### NiPd (R-3m): density of states near the Fermi level as controlled by share of Pd replaced by Cd

Using PBE in VASP, the share of Pd replaced by Cd was adjusted from run to run to bring the density of states near the Fermi level of NiPd (R-3m) to 1.41 states/eV per atom, within 0.01 states/eV per atom. The available settings are limited to 0, 5.56, 12.5 and 25 %.

The first run, at 25 %, gives 1.33 states/eV per atom.

An undershoot at the very first run, which used the outermost setting, leaves a single direction open. Moving one step in that direction, to 5.56 %, gives 1.41 states/eV per atom.

The result at 5.56 %, 1.41 states/eV per atom, is within tolerance. In total, two runs were needed.